# On the dependence of the longitudinal speed of sound of NaI (rock salt) on share of I replaced by Br

At which share of I replaced by Br does the longitudinal speed of sound of NaI (rock salt) reach 3.17 km/s, within 0.03 km/s? Calculations with PBEsol in Quantum ESPRESSO 7.5 are used to answer this. Calculations are available at 0, 25, 50, 75 and 100 % and at no other settings.

The search opens with a run at 100 %, which gives 3.39 km/s. Too high a value from the first run, made at the end of the available range, leaves only one direction open. The next run therefore uses 75 % and gives 3.19 km/s. This lies within the tolerance of the target, and the search ends after two runs.